At what strain along [100] under uniaxial stress does the transverse strain of CuAgSnSe3 (Cm) reach 0.21 %, to within 0.05 %? This is answered with a series of PBEsol calculations in GPAW 26.7.0. The permitted settings are fixed at -1.5, -0.75, +0.75 and +1.5 %, and no other values can be requested.

A first calculation at +0.75 % returns −0.24 %.

At this point the result is too low. It is known that a crystal that is stretched in one direction usually shrinks across it, so the search moves to −0.75 %, obtaining 0.24 %.

With this value inside the tolerance, the workflow finishes.

Interpolated between runs, the exact value of 0.21 % corresponds to about −0.656 %.